Effect of biaxial strain in the (001) plane on the minimum direct gap of AlAs (zinc blende)

The aim is to find the biaxial strain in the (001) plane at which the minimum direct gap of AlAs (zinc blende) reaches 2.735 eV, within 0.008 eV. This is determined by calculations with r2SCAN in GPAW. The admissible settings for a run are limited to -3, -2, -1 and 0 %.

A first calculation at -2 % gives a value of 2.720 eV. Since the value is too low and its dependence on the setting is not yet known, a further run is made at 0 %. It gives 2.617 eV. The previous step took the value away from the target. On the other side, at -3 %, the result is 2.762 eV. For -2 % the result was 2.720 eV, the closest obtained to the target of 2.735 eV. It nevertheless lies outside the tolerance, as does the result for the other neighbouring setting, and no setting between -3 % and -2 % is available. Linear interpolation between them gives about -2.4 %.

In order of execution, the runs were as follows.

| strain (%) | minimum direct gap (eV) |
|---|---|
| -2 | 2.720 |
| 0 | 2.617 |
| -3 | 2.762 |